The target is a mean nearest-neighbour distance of 2.45 Å ± 0.01 Å for CdS (zinc blende). The pressure is varied, and each setting is evaluated with r2SCAN+D3(BJ) in GPAW. No settings other than 0, 2, 4, 6 and 8 GPa are accessible in the calculations.

The search was started at 2 GPa, where a value of 2.51 Å was obtained. It is known that pressure usually brings the atoms closer together. Because the current value is too high, 6 GPa was chosen next, and it yielded 2.47 Å. From a straight line through the last two points, the target is expected at approximately 8.0 GPa, so the nearest available setting, 8 GPa, was used next, giving 2.45 Å. The required value of 2.45 Å is reproduced within the tolerance. No further settings were tried.